We want the number of layers that brings the band gap of MoSeS (P6_3mc) to 1.59 eV, allowing 0.08 eV either way. Calculations with rev-vdW-DF2 in VASP 6.6.1 settle this. The workflow supports runs at 1, 2, 3 and 4 layers and at no other settings.

We start at 3 layers, which gives 0.26 eV. That is too low, and one run does not tell us which way to go, so we try a second run at 4 layers. It gives 0.00 eV. That moved away from the target. The next run is at 2 layers, on the other side, and gives 0.88 eV. The last step went the right way but not far enough, so we go further, to 1 layer. That gives 1.63 eV. That falls within the tolerance, which finishes the search after four runs.